### Which of the crystals of space group P4/mmm that contain lead has the longitudinal speed of sound we want

You wanted to know which of the 10 crystals of space group P4/mmm that contain lead has a longitudinal speed of sound of 3.9 km/s, within 0.1 km/s. Since the longitudinal speed of sound has to be calculated for one candidate at a time, I ran them one after another with MACE-MPA-0 in MACE 0.3.16. For each candidate, the mean nearest-neighbour distance is known from earlier calculations. Here they are:

| candidate | mean nearest-neighbour distance (Å) |
|---|---|
| ZrSnPb2O6 | 2.24 |
| ZrAl2PbO6 | 2.01 |
| CuPbTe2 | 3.07 |
| Sr2CaPbO | 2.74 |
| CsPbBr2Cl | 3.18 |
| Hf2SnPbO6 | 2.24 |
| Ba2HfPbO6 | 2.29 |
| Sc2CoPb | 2.83 |
| BaGe2PbO6 | 2.13 |
| ZrTaPb2O6 | 2.22 |

Among crystals of space group P4/mmm that contain lead, a larger mean nearest-neighbour distance has mostly gone with a lower longitudinal speed of sound in earlier results, which helped decide which candidate to try.

For CuPbTe2, the first one I calculated, the result was 2.9 km/s. Since the result was below the target, I moved to Sr2CaPbO, with a smaller mean nearest-neighbour distance of 2.74 Å, and got 4.1 km/s. A linear estimate from the last two results gives a mean nearest-neighbour distance of roughly 2.79 Å, so I took Sc2CoPb, the nearest of those left at 2.83 Å, and got 3.9 km/s. That makes this crystal the one being looked for, and the search stops here.